Among 11 crystals that contain scandium, one with a longitudinal speed of sound of 4.6 km/s is sought. The tolerance is 0.2 km/s. Candidates are calculated one after another with PET-OMat-S in UPET 0.3.1.

Previous calculations provide the mean nearest-neighbour distance of all candidates. The table below lists them.

```json
[
  {"candidate": "ScRuBi2O6", "structure": "R3", "mean nearest-neighbour distance (Å)": 2.13},
  {"candidate": "ScSb", "structure": "rock salt", "mean nearest-neighbour distance (Å)": 2.95},
  {"candidate": "ScSi3", "structure": "Cu3Au type", "mean nearest-neighbour distance (Å)": 2.80},
  {"candidate": "Sc2AlBP4", "structure": "Cm", "mean nearest-neighbour distance (Å)": 2.23},
  {"candidate": "Sc2AlN3", "structure": "I4/mmm", "mean nearest-neighbour distance (Å)": 2.10},
  {"candidate": "Y3Sc2InN6", "structure": "P2/m", "mean nearest-neighbour distance (Å)": 2.33},
  {"candidate": "Sc5Ga2N7", "structure": "R-3m", "mean nearest-neighbour distance (Å)": 2.22},
  {"candidate": "ScAl3Ga4N8", "structure": "Pm", "mean nearest-neighbour distance (Å)": 1.94},
  {"candidate": "ScAlGa2N4", "structure": "R3m", "mean nearest-neighbour distance (Å)": 2.12},
  {"candidate": "Sc2AlN3", "structure": "C2/c", "mean nearest-neighbour distance (Å)": 2.14},
  {"candidate": "Sc2Al3InN6", "structure": "Cm", "mean nearest-neighbour distance (Å)": 2.08}
]
```

The choice of candidates is guided by earlier results. For crystals that contain scandium, those with a larger mean nearest-neighbour distance mostly have a lower longitudinal speed of sound. The first run is for Sc2AlBP4. It gives 6.5 km/s. The result is too high. So the search turns to a larger mean nearest-neighbour distance. The choice is Y3Sc2InN6, at 2.33 Å. Its result is 7.3 km/s. Y3Sc2InN6 does not follow the rule of thumb. Its result lies further from the target. Clearly the mean nearest-neighbour distance is not the whole story, and the search continues. To bring the result down, a crystal with a larger mean nearest-neighbour distance is chosen, namely ScSi3 at 2.80 Å, and it yields 5.7 km/s. The value is above the target. The next candidate should have a larger mean nearest-neighbour distance. ScSb has 2.95 Å, and it gives 4.4 km/s. The tolerance is met. The search ends after four runs.